r2SCAN+D3(BJ) calculations in the unnamed plane-wave code, one candidate at a time, are used to find which of 12 crystals of space group Cm has a shear modulus of 143.07 GPa to within 2.00 GPa. The candidates and their mean nearest-neighbour distances, as found in earlier calculations, are as follows.

| candidate | mean nearest-neighbour distance (Å) |
|---|---|
| Ti3TeS5 | 2.4569 |
| ZrHf2Se5S | 2.6267 |
| Bi2Te2Se | 3.0098 |
| Al4AsP3 | 2.3699 |
| Zr3Se5S | 2.6410 |
| Ga4AsP3 | 2.3572 |
| Sc2AlInN4 | 2.1517 |
| Ga4TeSe2S | 2.4367 |
| Ga2SeS | 2.3762 |
| Bi2TeSe2 | 2.9261 |
| As3PTe6 | 2.7126 |
| In4AsP3 | 2.5540 |

Earlier results for crystals of space group Cm show that those with a larger mean nearest-neighbour distance mostly have a lower shear modulus. This guides the choice of the next candidate. In4AsP3 is calculated first and gives 33.00 GPa. Too low, so a crystal with a smaller mean nearest-neighbour distance is next: Sc2AlInN4 (mean nearest-neighbour distance 2.1517 Å). It gives 144.30 GPa. The result is close enough to 143.07 GPa, and the search ends with this crystal.